For InCuSeS (P1), which share of Se replaced by Te brings the longitudinal speed of sound to 4.013 km/s, within 0.009 km/s? We calculate it with r2SCAN, using the unnamed code. The settings we can actually compute are 25, 50, 75 and 100 %, and no others.

At 50 % the result is 4.134 km/s. That is too high. One run does not tell us which way to go, so we try 75 % next and get 4.063 km/s. The linear estimate from the last two runs is about 93 %. The nearest setting we can use is 100 %: 4.007 km/s. That is within the tolerance, so the search stops here.